The aim is to find the pressure that gives Ti3SbO2 (P-3m1) a mean nearest-neighbour distance of 2.257 Å, to within 0.002 Å. We run calculations with r2SCAN in VASP 6.6.1 to find it. Only the following settings are possible for the runs: 0, 3, 6, 9 and 12 GPa.

The first result, at 0 GPa, is 2.269 Å.
The result was too high, so the setting had to change. From physics, pressure usually brings the atoms closer together. This points to 3 GPa, which gave 2.257 Å.
That is close enough to the target of 2.257 Å. The search stops here.